# Finding a crystal with a chosen linear thermal expansion coefficient at 300 K among crystals of space group P4/mmm

The linear thermal expansion coefficient at 300 K should be 30.0 ×10⁻⁶/K, within 1.0 ×10⁻⁶/K. Candidates: 14 crystals of space group P4/mmm, calculated in turn with PBEsol in Quantum ESPRESSO. From earlier calculations, the bulk modulus of each candidate is known:

```
candidate  bulk modulus (GPa)
Al2RhIr                   229
Ag2BrCl                    54
ZrTaC2                    289
CuRu                      243
Sr2TeS                     42
Al2NiOs                   212
K2HF                       24
Sc2SbP                     85
K2HCl                      18
HfTiN2                    288
TiTaC2                    309
TaNbC2                    334
HfTaC2                    300
Y2SeS                      95
```

The choice of candidates follows a trend seen earlier for crystals of space group P4/mmm. Those with a higher bulk modulus mostly have a smaller linear thermal expansion coefficient at 300 K.

TiTaC2 is calculated first and gives 5.2 ×10⁻⁶/K. Too low, so a crystal with a lower bulk modulus is next: Ag2BrCl (bulk modulus 54 GPa). It gives 29.6 ×10⁻⁶/K. The result is close enough to 30.0 ×10⁻⁶/K, and the search ends with this crystal.